For YInSiGeO7 (P1), the biaxial strain in the (001) plane is varied until the band gap reaches 2.98 eV within 0.01 eV, with each run calculated by PBE in GPAW 26.7.0. The choice is limited to -1, 0, +1 and +2 %, because runs were possible only at these settings.

We start at +1 %, which gives 3.06 eV.

This is too high, and one run does not show which way to go, so a second run is made at 0 %. It gives 3.13 eV.

A straight line through the last two runs reaches the target at about +2.1 %. The nearest available setting is +2 %, which gives 2.98 eV.

This meets the target within the tolerance, which ended the search.